We have 15 crystals of space group P-6. We want one with a bulk modulus of 50.58 GPa, give or take 9.00 GPa. Each candidate is calculated separately with PET-OMat-S in UPET 0.3.1.

We start from what earlier calculations give us. That is the mean nearest-neighbour distance of every candidate, listed below.

```
candidate,mean nearest-neighbour distance (Å)
Ti3Co3Si2Ge,2.43
Ni6SiGe2,2.36
Al2Ru3W3Si,2.48
Hf6FeTeS,2.66
Ta3Co3SiGe2,2.44
TiTa2Nb2WN6,2.07
Ca3Ag3BiP2,2.85
Fe6SiGeSn,2.41
Hf3Ge3N8,1.92
Zr5HfO6,2.19
TaNbVN3,2.06
Mg3Hg3As2P,2.80
HfWN2,2.08
TiTaN2,2.06
TaMoN2,2.06
```

Earlier results give us a hint for crystals of space group P-6. Those with a larger mean nearest-neighbour distance mostly have a lower bulk modulus. We let this guide the choice. We start with Ti3Co3Si2Ge. The result is 173.47 GPa. Above target. We go to Ca3Ag3BiP2, with its larger mean nearest-neighbour distance of 2.85 Å, and get 54.91 GPa. That is close enough to the target. This crystal is the one, and it took two runs to find.